### Matching a required elastic constant C33 within a set of crystals that contain indium

Using SevenNet-l3i5 in SevenNet, the elastic constant C33 is calculated for one candidate after another, in order to find which of 14 crystals that contain indium reaches 56.5 GPa within 9.0 GPa.

Earlier calculations give the following values of formation energy for the candidates.

| candidate | structure | formation energy (eV/atom) |
|---|---|---|
| In5BiSb4 | R3m | -0.08 |
| GaInSb2 | R3m | -0.11 |
| MgScInC | P-6m2 | -0.17 |
| InAs | wurtzite | -0.24 |
| GaIn4As5 | R3m | -0.24 |
| ScIn3O6 | R3 | -2.04 |
| ScGaInN3 | P3m1 | -0.52 |
| Ba2NbInO6 | P4/mmm | -2.50 |
| AlGaInN3 | I4mm | -0.23 |
| ScZn4InO7 | P6_3/mmc | -1.83 |
| YAlIn2O6 | R3 | -2.35 |
| GaInS2 | P4/mmm | -0.41 |
| ZnIn2SnO6 | R-3 | -1.47 |
| MgGa3InCdO8 | R3m | -1.80 |

The choice is guided by earlier results for crystals that contain indium: where the formation energy is higher, the elastic constant C33 mostly takes a smaller value.

The first candidate is InAs, whose elastic constant C33 comes out as 81.3 GPa. To lower the result, the search moves to a higher formation energy: In5BiSb4, with -0.08 eV/atom, gives 59.1 GPa. This lies within the tolerance, and the crystal is accordingly the one sought.